Search among sheets that contain tellurium for a crystal with a prescribed interlayer binding energy

Among 10 sheets that contain tellurium, we searched for one with an interlayer binding energy of 0.608 J/m², within 0.020 J/m², calculating one candidate at a time with GPAW at the PBE+D3(BJ) level.

Earlier calculations provide the layer spacing for every candidate, as summarized below.

| candidate | form | layer spacing (Å) |
|---|---|---|
| SbAsTeSe2 | parallel, Se over Se | 10.4190 |
| In2Te3 | parallel, Te over Te | 10.8002 |
| Bi2TeSe2 | parallel, Se over Te | 9.6916 |
| NbTeSe | turned 180°, Se over a hollow | 6.3588 |
| InSbTeSe2 | parallel, Te over a deeper Se | 9.5070 |
| ScSbTeSe2 | turned 180°, Te over Se | 10.3877 |
| ScBiTeSe2 | turned 180°, Te over a deeper Se | 9.8107 |
| ZrTeSe | turned 180°, Te over Zr | 6.6691 |
| PtTe2 | parallel, Te over a deeper Te | 5.1714 |
| TiTe2 | parallel, Te over a deeper Te | 6.4556 |

Earlier results for sheets that contain tellurium show that those with a larger layer spacing mostly have a lower interlayer binding energy. This guides the choice among the candidates. Calculated first, NbTeSe has an interlayer binding energy of 0.659 J/m². Being too high, this led us to a candidate with a larger layer spacing, namely ZrTeSe (6.6691 Å), for which the calculation gives 0.419 J/m². The value lies below the target, and the next candidate, TiTe2, has a smaller layer spacing of 6.4556 Å. It yields 0.602 J/m². The search therefore ends with this crystal, which is the one that was sought.